## Locating the biaxial strain in the (001) plane that yields the required density of states near the Fermi level in Mn3SnC (Pm-3m)

The density of states near the Fermi level of Mn3SnC (Pm-3m) is calculated at several values of biaxial strain in the (001) plane with PBE in GPAW 26.7.0, until it reaches 0.857 states/eV per atom to within 0.006 states/eV per atom. Runs can be carried out at -2, -1, 0, +1 and +2 %, and nowhere in between.

A first run at 0 % yields 0.789 states/eV per atom. This is too low, and a single run does not show which way to move, so a second run is made at −1 %. It gives 0.760 states/eV per atom. A linear estimate from the last two runs puts the target at roughly +2.3 %. The closest setting available is +2 %, and it gives 0.859 states/eV per atom. With 0.859 states/eV per atom at +2 %, the target of 0.857 states/eV per atom is reached. In total, three runs were made.